Which of the crystals that contain oxygen meets the density target

Among 13 crystals that contain oxygen, one with a density of 6.245 g/cm³, within 0.070 g/cm³, is sought. Each candidate gets its own PBE calculation in VASP. Each candidate is listed with its mean atomic mass, which is already known.

| candidate | structure | mean atomic mass (u) |
|---|---|---|
| Ba2NbAlO6 | Fm-3m | 49.05 |
| V2Te2O9 | Fdd2 | 38.54 |
| GeO2 | Pnma | 34.88 |
| SrZrTi2O6 | P4/mmm | 37.06 |
| NbInO4 | Cmmm | 45.29 |
| NaLiTi4O6 | P-3m1 | 26.45 |
| CrO2 | P4_2nm | 28.00 |
| HfIn2GeO7 | Cm | 53.89 |
| MgAg2SiO4 | P-3m1 | 41.52 |
| SrSc2ZrO6 | R32 | 36.48 |
| HfNb3O8 | C222 | 48.77 |
| Sr2MnCoO5 | P4/mmm | 41.01 |
| Ba2SrCaTi4O12 | I4/mmm | 39.29 |

Guide for the choice: in earlier results for crystals that contain oxygen, mean atomic mass and density mostly rise together, a higher mean atomic mass with a higher density.

The search begins with MgAg2SiO4, whose density is 4.906 g/cm³.

Since the value is too low, Ba2NbAlO6 is tried next for its higher mean atomic mass of 49.05 u. It gives 6.246 g/cm³.

That matches the target of 6.245 g/cm³ within the tolerance. Search done after two runs.